### Searching crystals that contain carbon for a target elastic constant C11

We calculate the elastic constant C11 of 12 crystals that contain carbon with PET-MAD-S 1.6 in UPET 0.3.1, one candidate at a time, until one comes within 10.0 GPa of 445.4 GPa.

Each candidate's volume per atom is known from previous calculations and is listed below.

```
candidate           volume per atom (Å³)
ZrV5CN5 (P3m1)                     9.143
HfTiPC (P3m1)                     13.880
Hf2Mo2CN3 (P-6m2)                 11.123
Si7SnC8 (R3m)                     11.055
Ta2Nb3C5 (P-6m2)                  11.659
TiNbC2 (P4/mmm)                   10.777
TaNbWC3 (I4mm)                    10.920
Nb3Mo3C2N4 (P-3m1)                10.710
ZrSi4C5 (I-4)                     11.373
Hf2WCN2 (P3m1)                    11.394
Mg2MoC2F (P-6m2)                  12.006
Si5PbC6 (P3m1)                    11.603
```

Earlier results for crystals that contain carbon show that those with a larger volume per atom mostly have a lower elastic constant C11. This guides which candidate to try next.

1. We start with HfTiPC, which gives 285.6 GPa.
2. Too low, so we pick a candidate with a smaller volume per atom. Mg2MoC2F has 12.006 Å³ and gives 275.1 GPa.
3. With Mg2MoC2F, the result moved away from the target. The volume per atom is a useful guide here, but not a complete one. Since we fell short, the next choice is ZrV5CN5, with a smaller volume per atom of 9.143 Å³. Its result is 534.9 GPa.
4. That is too high, so we move to a crystal with a larger volume per atom: TiNbC2, at 10.777 Å³. It gives 481.2 GPa.
5. A linear estimate from the last two results points to a volume per atom of roughly 11.866 Å³. We take Ta2Nb3C5, at 11.659 Å³ the nearest one left, and obtain 405.5 GPa.
6. A straight line through the last two results puts the target at a volume per atom of about 11.194 Å³. Of the candidates left, Hf2Mo2CN3 comes nearest with 11.123 Å³, and it gives 448.6 GPa.

That matches 445.4 GPa within the tolerance, so this crystal is the one, found after six runs.